We look for the biaxial strain in the (0001) plane that brings the band gap of BN (P-6m2) to 4.007 eV within 0.020 eV, calculating with LDA in SIESTA. Within this protocol, a run can be made at each of -3, -1.5, 0, +1.5 and +3 %, and at no setting outside this list.

We begin at −1.5 %, which yields 4.239 eV. The value lies above the target, and a single point does not tell the direction, so we try 0 % next and obtain 4.124 eV.

The last two runs, joined by a straight line, point to roughly +1.5 %. The closest setting that can be used is +1.5 %, and it yields 4.003 eV. With this the target of 4.007 eV is met within the tolerance, and the search is complete.

The following table gathers the runs described so far, listed in the sequence in which they were performed.

| strain (%) | band gap (eV) |
|---|---|
| −1.5 | 4.239 |
| 0 | 4.124 |
| 1.5 | 4.003 |